At what biaxial strain in the (001) plane does the density of PbO2 (rutile) come to 8.995 g/cm³, within 0.020 g/cm³? This is settled by calculations with VASP using r2SCAN. Because runs can be performed only at 0, +1, +2 and +3 %, the discussion that follows is confined to these settings.

The search begins at 0 %, where the result is 9.335 g/cm³.

The result so far was too high, and since stretching a crystal usually lowers its density, the next run used +1 %, which gave 9.230 g/cm³.

A linear estimate based on the two latest runs gives roughly +3.2 %, and the calculation at the closest available setting, +3 %, returns 9.008 g/cm³.

This lies within the tolerance, and the search ended there.

Taken together, these calculations are summarized below in the order in which they were made.

| strain (%) | density (g/cm³) |
|---|---|
| 0 | 9.335 |
| 1 | 9.230 |
| 3 | 9.008 |